Search over pressure for a target minimum direct gap of LiBr (rock salt)

The question addressed is at which pressure the minimum direct gap of LiBr (rock salt) reaches 5.96 eV, within 0.01 eV. This is answered by r2SCAN calculations in Quantum ESPRESSO. The choice of setting is confined to 0, 0.5, 1 and 1.5 GPa, as runs cannot be performed anywhere else.

A first run was made at 0 GPa, giving 5.80 eV. The first run used an extreme setting and gave too low a value. The search can therefore proceed in one direction only, and 0.5 GPa is selected next. The result is 5.89 eV. The linear estimate based on the last two runs is about 0.89 GPa. Since 1 GPa is the nearest available setting, it was chosen, giving 5.96 eV. As the target is reached within the tolerance, the search is stopped. Three runs were made in all.